Which of 11 crystals that contain carbon comes to a mean nearest-neighbour distance of 1.51 Å, within 0.03 Å, is found by calculating the candidates one after another with SevenNet-0 in SevenNet 0.13.0. To guide the choice, the table below gives the mean atomic mass of each candidate, which is known in advance.

| candidate | mean atomic mass (u) |
|---|---|
| CaMgC2O6 (R-3) | 18.44 |
| Zr2CN (C2/c) | 52.12 |
| TaMo3CN3 (P3m1) | 65.35 |
| Sc2Al2SiC2 (R3m) | 28.00 |
| SiC (zinc blende) | 20.05 |
| Hf4NbC5 (R-3m) | 86.69 |
| KLaC2O6 (Pmn2_1) | 29.80 |
| K5AuSeC (R3m) | 60.43 |
| ScHfC2 (R-3m) | 61.87 |
| ZnCO3 (R-3c) | 25.08 |
| Hf4CN (Cmmm) | 123.33 |

In earlier results for crystals that contain carbon, the mean atomic mass and the mean nearest-neighbour distance have mostly risen together, so that a higher mean atomic mass meant a larger mean nearest-neighbour distance. The search follows this trend. Starting with Zr2CN, we find a mean nearest-neighbour distance of 2.31 Å. To bring the value down toward the target, we take CaMgC2O6, with a lower mean atomic mass of 18.44 u. Its result is 1.49 Å. This is close enough to the target of 1.51 Å, so this crystal is the one the search was looking for, found after two runs.